The thickness of a film with (110) faces at which K2PtCl6 (Fm-3m) reaches the wanted band gap

The band gap of K2PtCl6 (Fm-3m) should come to 1.76 eV, within 0.02 eV. I searched for the thickness of a film with (110) faces that does this, using BLYP in SIESTA 5.4.2. The structures were relaxed first, with PBEsol. These calculations used them as they were. Keep in mind that the settings are limited to 3.4, 6.9, 10.3 and 13.7 Å.

First I tried 10.3 Å. The result was 1.79 eV. That was above the target, and one run can't show the direction. A second run at 3.4 Å gave 2.28 eV. Wrong direction. I went to the other side, to 13.7 Å, and got 1.75 eV. This lies within the tolerance of the target. The search took three runs.